Aim of this series: the biaxial strain in the (001) plane giving CdCu2GeSe4 (I-42m) a volume per atom of 22.19 Å³ within 0.02 Å³, found from runs with PBEsol+D3(BJ) in GPAW. We could run the calculations at -2, -1, 0, +1 and +2 %, and at no other settings.

The series began at +1 %, with a result of 22.08 Å³. So far the result was too low. It is known that stretching a crystal usually gives it more volume. On that basis +2 % was chosen next. It gave 22.18 Å³. The search ended here, since the result was inside the tolerance. Total: two runs.